For MnS (wurtzite), the pressure that gives an orbital moment of the most magnetic element of 0.0048 μB, within 0.0007 μB, is sought here with PBEsol in GPAW 26.7.0. The accessible settings are limited to 0, 1.5, 3 and 4.5 GPa, and no intermediate values can be run.

The first run, at 4.5 GPa, gives 0.0196 μB. With the first run at the end of the available range and its result too high, all remaining candidates lie on one side. 1.5 GPa is tried next and gives 0.0073 μB.

A run further on, at 0 GPa, follows because the last step went the right way but stopped short. It gives 0.0049 μB. That result lies within the tolerance, so the search stops here after three runs.

For reference, the complete set of runs is collected here in the order they were made.

```json
[
  {"pressure (GPa)": 4.5, "orbital moment of the most magnetic element (μB)": 0.0196},
  {"pressure (GPa)": 1.5, "orbital moment of the most magnetic element (μB)": 0.0073},
  {"pressure (GPa)": 0, "orbital moment of the most magnetic element (μB)": 0.0049}
]
```